# Finding the right volume per atom among crystals of space group R-3m

To find which of 10 crystals of space group R-3m reached a volume per atom of 25.193 Å³, within 0.800 Å³, candidates were calculated singly with PBEsol in VASP. The mean atomic mass was already known for every candidate, as the table below lists.

```
candidate    mean atomic mass (u)
CrMoC2                         43
Hf5B4N                         95
Cs4GeSnCl12                    64
KLaSe2                         84
CeTi                           94
Y2AlGa2N5                      41
NiCu2Ag                        73
MgZr                           58
Al2PN                          25
LiIn4F5                        56
```

This rule held for crystals of space group R-3m in earlier results: those with a higher mean atomic mass mostly had a larger volume per atom. It shaped the order of the search. The calculation for Cs4GeSnCl12, the first candidate, gave 30.155 Å³. Since the value was above the target, LiIn4F5 was tried next, with a lower mean atomic mass of 56 u. The result was 15.060 Å³. Fitting a straight line to the two latest results gave a mean atomic mass of about 61 u. The nearest remaining candidate, MgZr with 58 u, yielded 21.718 Å³. Here the trail went cold. The wanted crystal, going by the results and the rule that had shaped the search, needed a mean atomic mass between 58 u and 64 u. Every candidate still waiting to be tried fell outside those bounds. Of all the crystals computed, MgZr's value of 21.718 Å³ had been the closest.